Finding the strain along [010] under uniaxial stress that gives Fe6Co5Ni (Pmmm) the transverse strain I want

Which strain along [010] under uniaxial stress brings the transverse strain of Fe6Co5Ni (Pmmm) to 0.72 %, within 0.07 %, can be answered with EAM calculations in LAMMPS 22 Jul 2025, and that is what was done here. The choice is restricted to -1.6, -0.8, +0.8 and +1.6 %, since those are the only settings at which runs can be made.

The search begins at -0.8 %, which gives 0.36 %. The value so far is too low, and since a crystal that is stretched in one direction usually shrinks across it, the next setting to try is -1.6 %, which gives 0.70 %. That is within the tolerance of the target, so the search stops here.